Here the biaxial strain in the (001) plane is varied until the density of SiGe5 (Imm2) comes to 4.798 g/cm³, allowing 0.004 g/cm³ either way. Each run is a PBEsol calculation in GPAW. Only the following settings can be run: -0.5, 0, +0.5 and +1 %.

Starting at 0 %, the calculation gives 4.825 g/cm³. Here it helps to recall that stretching a crystal usually lowers its density. The value is currently too high, so the next run uses +0.5 % and gives 4.796 g/cm³. That is within tolerance of the target, so the search stops here.